### Choice of a crystal with a prescribed band gap from crystals that contain caesium

The question here is which of 14 crystals that contain caesium has a band gap of 2.23 eV, within 0.20 eV. I calculated the band gap for one candidate at a time with PBEsol+D3(BJ) in GPAW.

The mean atomic mass of each candidate is already known and is listed below.

```
candidate           mean atomic mass (u)
CsKNaAlH6 (F-43m)                   22.8
Cs2InAgBr6 (Fm-3m)                  96.8
Cs2NaAlH6 (Fm-3m)                   32.2
Cs2BrCl (P4/mmm)                    95.3
CsBa2PI2 (P-6m2)                   115.4
CsCl (rock salt)                    84.2
CsSnAs (P6_3mc)                    108.8
CsICl2 (R-3m)                       82.7
CsBa2PBr2 (P-6m2)                   99.7
CsN2 (I4/mmm)                       53.6
Cs2BrCl (R-3m)                      95.3
Cs2AgBiBr6 (Fm-3m)                 106.2
CsBa2PCl2 (P-6m2)                   84.9
CsRbNa2Be2F8 (P3)                   31.0
```

Earlier results for crystals that contain caesium show that those with a higher mean atomic mass mostly have a smaller band gap, and I used this to guide the choice.

I began with CsN2, which gave 0.00 eV. With the result too low, a lower mean atomic mass was called for, and CsKNaAlH6 (22.8 u) came next, giving 2.31 eV. This crystal is the one that was sought, and the search ended after two runs.